Band gap across crystals that contain lithium: looking for a match to the target

This entry follows a search among 11 crystals that contain lithium for a band gap of 2.23 eV, to within 0.20 eV. Each candidate was calculated in turn with MS2 in GPAW 26.7.0.

For reference, here is the mean nearest-neighbour distance of every candidate, taken from previous calculations.

| candidate | structure | mean nearest-neighbour distance (Å) |
|---|---|---|
| LiMg2Au | Heusler | 2.8272 |
| Li3Sb | Fm-3m | 2.8173 |
| LiGaSi | half-Heusler | 2.5468 |
| NaLi3H4 | Pm-3m | 2.1208 |
| LiCd2Ge | F-43m | 2.9046 |
| CsLi3S2 | P-3m1 | 2.4977 |
| LiGaO2 | R-3m | 2.0487 |
| Li3Bi | P6_3/mmc | 2.7434 |
| LiGa2 | P6/mmm | 2.6590 |
| LiGa2Ru | Heusler | 2.5953 |
| Li2YScS4 | C2/m | 2.6058 |

Earlier data on crystals that contain lithium point the way here. Those with a larger mean nearest-neighbour distance mostly show a smaller band gap.

First in line is LiGa2. Its band gap is 0.00 eV. That is too low, so a crystal with a smaller mean nearest-neighbour distance comes next: NaLi3H4, with a mean nearest-neighbour distance of 2.1208 Å. It gives 3.98 eV. That is too high, so a crystal with a larger mean nearest-neighbour distance comes next: CsLi3S2, with a mean nearest-neighbour distance of 2.4977 Å. It gives 3.11 eV. The result lies above the target. We therefore moved to a larger mean nearest-neighbour distance and tried Li2YScS4 (2.6058 Å), which gives 2.10 eV. That settles it. This crystal is the one looked for, after four runs in total.